At which pressure does the mean nearest-neighbour distance of MgS (rock salt) come to 2.5011 Å, within 0.0060 Å? This was answered with r2SCAN+D3(BJ) calculations in VASP 6.6.1. Runs were possible only at 0, 5, 10 and 15 GPa.

Run 1 was made at 0 GPa and gave 2.5799 Å. The value so far was too high. Since pressure usually brings the atoms closer together, the next run used 10 GPa, which gave 2.4973 Å. As this lay within the tolerance, the search stopped here, having used two runs.